## Looking through crystals of space group I-43m for a given formation energy

Among 12 crystals of space group I-43m, which one has a formation energy of -0.7944 eV/atom to within 0.0700 eV/atom? We calculate the formation energy with MACE-MPA-0 in MACE 0.3.16, taking one candidate at a time. For each candidate, the volume per atom is already known from earlier calculations, and we list it below.

| candidate | volume per atom (Å³) |
|---|---|
| TaTl3Se4 | 31.245 |
| La3Sb5O12 | 18.174 |
| Na3SbS4 | 24.045 |
| Cu3SbS4 | 17.721 |
| Na3SbSe4 | 27.331 |
| Lu3Sb5O12 | 15.591 |
| Eu3Sb5O12 | 16.612 |
| VTl3Se4 | 29.672 |
| Li3SbS4 | 19.823 |
| TaTl3S4 | 29.215 |
| Eu3In4Pt4 | 25.550 |
| Eu3In4Pd4 | 25.531 |

The search is guided by a trend seen in earlier results for crystals of space group I-43m, namely that those with a larger volume per atom mostly also have a higher formation energy.

Our first calculation is for La3Sb5O12, and the result is -2.3778 eV/atom. This is too low, so the next candidate should have a larger volume per atom. We take TaTl3S4, with a volume per atom of 29.215 Å³, and obtain -0.7013 eV/atom. The result lies above the target, and we therefore turn to a crystal with a smaller volume per atom: Na3SbSe4, whose volume per atom is 27.331 Å³. It gives -0.7470 eV/atom. With this value inside the tolerance, the search is complete after three runs, and this crystal is the one sought.